Adjusting share of As replaced by Bi to reach a target mean nearest-neighbour distance for InAs (zinc blende)

At which share of As replaced by Bi does the mean nearest-neighbour distance of InAs (zinc blende) equal 2.8278 Å, within 0.0300 Å? r2SCAN+D4 calculations in the unnamed code are used to answer this. Runs are available at 0, 25, 50, 75 and 100 % and at no intermediate or further settings.

Starting at 100 %, the calculated value is 2.9144 Å. The first run used a setting at one end of the available range, and the result was too high. Only settings on one side are therefore left, and 50 % was run next. It gave 2.7336 Å.

Drawing a straight line through the last two points puts the target near 76 %. The run at 75 %, the nearest available setting, gives 2.7745 Å. The results for the neighbouring settings 75 % and 100 % enclose 2.8278 Å, but both miss it by more than the tolerance. The search therefore finds no suitable setting. The closest value is 2.7745 Å for 75 %, and a straight line between the two results gives about 85 %.